### Which of the sheets that contain germanium reaches the wanted minimum direct gap

The aim here is to find which of 10 sheets that contain germanium has a minimum direct gap of 1.11 eV within 0.02 eV, calculating the minimum direct gap with rev-vdW-DF2 in VASP for one candidate at a time. Known from earlier work, the mean nearest-neighbour distance of each candidate appears in the table below.

| candidate | form | mean nearest-neighbour distance (Å) |
|---|---|---|
| GeSb2Te4 | 2 layers | 2.9860 |
| GeAs | single layer | 2.4686 |
| Ge2Sb2S5 | parallel, S over Sb | 2.6866 |
| Ge2Bi2Se5 | single layer | 2.8436 |
| Sc2Ge2Se5 | single layer | 2.7201 |
| AlGe2SbSe5 | single layer | 2.7290 |
| Ge3SnSe4 | 2 layers | 2.5941 |
| GeC | turned 180°, C over a hollow | 1.8662 |
| Ge2Bi3SbTe8 | 2 layers | 3.0147 |
| Ge2BiSbS5 | single layer | 2.7069 |

The choice of candidates was guided by a trend seen earlier for sheets that contain germanium: where the mean nearest-neighbour distance is larger, the minimum direct gap is mostly smaller. Ge2Bi2Se5 is taken first, and its minimum direct gap comes to 0.83 eV. Since the result lies below the target, the next candidate has a smaller mean nearest-neighbour distance. It is Ge3SnSe4, at 2.5941 Å, and it gives 1.09 eV. This is the crystal that was sought, and the search ends here.